At what pressure does the density of TaNb3VN5 (R3m) come to 9.52 g/cm³, within 0.01 g/cm³? This is settled by calculations with r2SCAN in VASP 6.6.1. Calculations are available only at 0, 2, 4, 6 and 8 GPa.

The first run, at 0 GPa, gives 9.32 g/cm³.

The value so far is too low. Since pressure raises the density, the next setting is 2 GPa, which gives 9.38 g/cm³.

By a linear estimate from the last two runs, the target lies at about 6.7 GPa. The nearest setting, 6 GPa, yields 9.50 g/cm³.

The direction was right but the step too small, so 8 GPa is tried next, giving 9.55 g/cm³.

Neither 6 GPa nor 8 GPa, adjacent among the available settings, gives a result within the tolerance, although the target of 9.52 g/cm³ lies between them. The better of the two is 6 GPa, with 9.50 g/cm³. A straight line through both results meets the target at roughly 6.8 GPa.